### Tuning the volume per atom of Rb3Au3Sb2 (R-3m) by share of Rb replaced by K

The task is to find the share of Rb replaced by K at which Rb3Au3Sb2 (R-3m) has a volume per atom of 31.9 Å³, within 0.1 Å³. The runs use r2SCAN+D3(BJ) in VASP 6.6.1. The set of possible settings is fixed. It consists of 0, 33.3, 66.7 and 100 %.

A first calculation at 100 % yields 29.5 Å³. The first run used a setting at one end of the range. Its result was too low. Only settings on one side remain. The next run uses 66.7 % and gives 30.7 Å³.

A straight line through the last two runs reaches the target at about 33 %. The nearest available setting is 33.3 %. It gives 31.9 Å³. The run at 33.3 % gives 31.9 Å³. This meets the target of 31.9 Å³. The search took three runs.

Below is every run from the text above, in the order of calculation.

| share replaced (%) | volume per atom (Å³) |
|---|---|
| 100 | 29.5 |
| 66.7 | 30.7 |
| 33.3 | 31.9 |